The aim is a mean nearest-neighbour distance of 2.562 Å for W3MoSe8 (Pmm2), within 0.002 Å. The biaxial strain in the (010) plane required is searched for with PBE+D3(BJ) in VASP. No settings other than 0, +1.5, +3 and +4.5 % were considered in the runs.

At 0 %, the first run yields 2.533 Å.

It is known that stretching a crystal usually moves its atoms apart. As the current value is too low, +3 % is run next and gives 2.553 Å.

From the last two runs, a straight line suggests about +4.3 %. The closest setting available is +4.5 %, which yields 2.563 Å.

This is within the tolerance, and the search is ended.